## Selecting from films that contain arsenic by electron affinity

Which of 11 films that contain arsenic has an electron affinity of 3.646 eV, within 0.040 eV? The electron affinity is calculated with MS2 in VASP, one candidate at a time. The crystal structures were relaxed beforehand with PBEsol.

Earlier calculations supply the band gap for all candidates, which are listed here.

\begin{tabular}{lrrr}
\hline
candidate & crystal structure & film & band gap (eV) \\
\hline
Al2GaIn3As3P3(010) & Cm & 18.4 Å & 1.3 \\
Al2SbAs(11-20) & P3m1 & 10.4 Å & 1.3 \\
AlBBiAs(11-20) & R3m & 3.9 Å & 1.4 \\
AlAs(110) & zinc blende & 10.0 Å & 1.0 \\
AlIn2SbAs2(11-20) & P3m1 & 8.7 Å & 1.2 \\
Ge15As2N18(0001) & – & 8 Å, As at the surface & 1.2 \\
Al3In2As5(100) & Imm2 & 4.1 Å & 2.0 \\
AlIn4AsP4(11-20) & R3m & 6.2 Å & 0.7 \\
Al2In3As4N(010) & R3m & 8.1 Å & 0.9 \\
CdGeAs2(110) & I-42d & 4.2 Å & 1.1 \\
AlGa4AsP4(100) & Imm2 & 3.9 Å & 2.0 \\
\hline
\end{tabular}

Earlier results for films that contain arsenic link band gap and electron affinity: where the band gap is larger, the electron affinity is mostly smaller. This rule guides the search. The first calculation, for Ge15As2N18(0001), gives 4.530 eV. Too high, so the search moves to a larger band gap. Al3In2As5(100), at 2.0 eV, gives 3.645 eV. This crystal meets the target within the tolerance, which ends the search.